The target is a mean nearest-neighbour distance of 2.432 Å for Zn2CdSe2S (P3m1), with a tolerance of 0.001 Å. The setting varied is the pressure. Each run uses SevenNet-0 in SevenNet. Calculations are available only at 0, 0.5, 1 and 1.5 GPa.

The first run is at 0 GPa. It gives 2.453 Å. A result that is too high calls for a change of setting. The change is chosen because pressure usually brings the atoms closer together. 0.5 GPa is taken next. It yields 2.446 Å. A linear estimate gives about 1.50 GPa. The run is made at 1.5 GPa, as close as the settings allow. The result is 2.433 Å. The result matches the target of 2.432 Å within the tolerance. No further run is needed.